### Selecting from crystals that contain magnesium by density of states near the Fermi level

We have 8 crystals that contain magnesium and want one with a density of states near the Fermi level of 0.32 states/eV per atom, give or take 0.03 states/eV per atom. The density of states near the Fermi level is calculated with optB88-vdW, using SIESTA 5.4.2, for one crystal at a time. The crystal structures were relaxed beforehand with a different method, PBE.

The table below lists the mean atomic mass of each candidate, which is already known.

```
candidate   structure  mean atomic mass (u)
Mg2Cu5         I4/mmm                    52
Y4MgScOs2        R-3m                   101
MgC6           P6/mmm                    14
Y4MgScFe2        R-3m                    67
Li2MgGe2Sn        R3m                    50
Y4MgScIr2        R-3m                   101
Y4MgScRh2        R-3m                    79
SrMgVO4          I4mm                    32
```

Earlier results for crystals that contain magnesium show that those with a higher mean atomic mass mostly have a higher density of states near the Fermi level. We use this to guide the choice.

1. Our first calculation is for Y4MgScRh2, with a result of 0.92 states/eV per atom.
2. That is too high, so we turn to a crystal with a lower mean atomic mass: Li2MgGe2Sn, with 50 u. It gives 0.15 states/eV per atom.
3. The linear estimate gives a mean atomic mass of about 56 u. The nearest candidate left is Mg2Cu5, whose mean atomic mass is 52 u, and its result is 0.32 states/eV per atom.

The answer is Mg2Cu5: its 0.32 states/eV per atom meets the target, and we needed three runs to find it.